We search 14 crystals of four elements for one with an effective hole mass of 0.34 mₑ within 0.08 mₑ, calculating the effective hole mass with PBEsol in Quantum ESPRESSO for one candidate at a time.

The following table gives the minimum direct gap of each candidate as obtained in earlier calculations.

| candidate | minimum direct gap (eV) |
|---|---|
| SrLaGaO4 (I4mm) | 3.51 |
| SrHfAl2O6 (I-42m) | 3.31 |
| Al3Ga2Sb2As3 (Cm) | 0.90 |
| Sc3AlInN5 (I4mm) | 0.30 |
| CsGeI2Br (Cm) | 0.65 |
| Ba2ZrTiO6 (Fm-3m) | 2.37 |
| Pb2SeSO6 (Pm) | 2.92 |
| CuCSN (R3m) | 2.39 |
| NaTa2AgO6 (R3) | 2.01 |
| Cd2PbTe2Se (Cm) | 0.89 |
| SrLa2P2Cl2 (Cc) | 1.06 |
| HfSi2GeO8 (Cmm2) | 2.64 |
| CaZnCd2O4 (P3m1) | 0.41 |
| Al3Ga2In2Sb7 (I-4m2) | 0.38 |

The choice follows a trend from earlier results for crystals of four elements: those with a larger minimum direct gap mostly show a larger effective hole mass. A first calculation for SrLa2P2Cl2 gives 0.68 mₑ. Being above the target, this points to a crystal with a smaller minimum direct gap, and CaZnCd2O4, at 0.41 eV, yields 0.86 mₑ. For CaZnCd2O4, the value departs from the target instead of approaching it, so minimum direct gap only partly guides the choice. We proceed with further candidates. To bring the value down, we select Sc3AlInN5, whose minimum direct gap of 0.30 eV is smaller, and obtain 0.34 mₑ. This crystal therefore matches the target of 0.34 mₑ, and the search stops after three runs.